Finding a crystal with a target band gap among sheets that contain zirconium

Using GPAW with PBEsol, we calculate the band gap of 15 sheets that contain zirconium one by one until one comes to 0.99 eV, within 0.04 eV. Earlier calculations already provide the mean nearest-neighbour distance for every candidate, listed here.

| candidate | mean nearest-neighbour distance (Å) |
|---|---|
| Zr2TiWSe8 | 2.5719 |
| Zr2HfTeSe5 | 2.6774 |
| Zr3HfSe6S2 | 2.6125 |
| ZrMo2O8 | 1.7731 |
| ZrHf2SnS8 | 2.5280 |
| Zr2Hf2Te3SeS4 | 2.6275 |
| ZrHf3Se7S | 2.6256 |
| Zr3HfS12 | 2.3360 |
| Zr2TeSe2S | 2.6365 |
| ZrHfSnS6 | 2.5136 |
| Zr2TiSnS8 | 2.4859 |
| Zr3SnS8 | 2.5551 |
| ZrVS4 | 2.4075 |
| ZrFePTe2 | 2.5079 |
| ZrSn3S8 | 2.5552 |

Among sheets that contain zirconium, a larger mean nearest-neighbour distance has mostly gone with a smaller band gap in earlier results, and the search uses this as a guide.

Starting with ZrHf2SnS8, we obtain 0.86 eV. The result falls short of the target. We move to a smaller mean nearest-neighbour distance and take Zr2TiSnS8 (2.4859 Å), which yields 0.63 eV. With Zr2TiSnS8, the result moved away from the target despite its mean nearest-neighbour distance. The mean nearest-neighbour distance is therefore not all that counts, and we continue. To raise the value, the next candidate has a smaller mean nearest-neighbour distance. This is Zr3HfS12 at 2.3360 Å, giving 0.96 eV. With this, the crystal that was looked for is found.